# Which biaxial strain in the (100) plane yields the wanted strain normal to the plane for ZrTiO4 (Cmmm)

The strain normal to the plane of ZrTiO4 (Cmmm) should come to 0.33 %, within 0.07 %. The biaxial strain in the (100) plane that achieves this is sought with PBE in VASP. Runs are possible only at -1.6, -0.8, +0.8 and +1.6 %.

The first run, at +0.8 %, gives -0.37 %. Current value: too low. It is known that a crystal that is stretched in a plane usually gets thinner across it. Accordingly, -0.8 % comes next and gives 0.37 %. That is within the tolerance of the target, so the search ends.